## Finding the share of Bi replaced by Sb at which YBi2BrO4 (P4/mmm) reaches a target density

Target: a density of 7.596 g/cm³ ± 0.080 g/cm³ for YBi2BrO4 (P4/mmm). Runs with MACE-MPA-0+D3(BJ) in MACE 0.3.16 vary the share of Bi replaced by Sb until the target is met. Runs are possible only at 0, 25, 50, 75 and 100 %.

The first try uses 50 % and yields 7.055 g/cm³. The result falls short of the target. With one run the direction is unknown, so the next run uses 0 %, which gives 7.838 g/cm³. A straight line through the last two runs reaches the target near 15 %. The nearest available setting is 25 %, which gives 7.453 g/cm³. The target, 7.596 g/cm³, falls between two neighbouring settings, 0 % and 25 %. Neither result lies within the tolerance, so no setting fits. 25 % comes nearest with 7.453 g/cm³. By linear interpolation, the target corresponds to about 16 %.